A search was made for the biaxial strain in the (10-10) plane that brought the band gap of ZnSiN2 (P3m1) to 2.059 eV, within 0.007 eV, using calculations with HSE06 in VASP. The calculations used structures that had previously been relaxed with PBEsol. Runs were possible only at the following settings: -1, 0, +1 and +2 %.

The first run, at +2 %, gave 1.811 eV. Because the opening run sat at an extreme of the range and its result fell short of the target, the search continued from the one side left open. Setting +1 % was tried next and yielded 1.927 eV.

A linear estimate from the last two runs placed the target near −0.1 %. The run was made at the closest available setting, 0 %, and gave 2.042 eV. Since the last step had not gone far enough, the next run was made beyond it, at −1 %, yielding 2.059 eV. This met the target of 2.059 eV within the tolerance, and no further runs were made.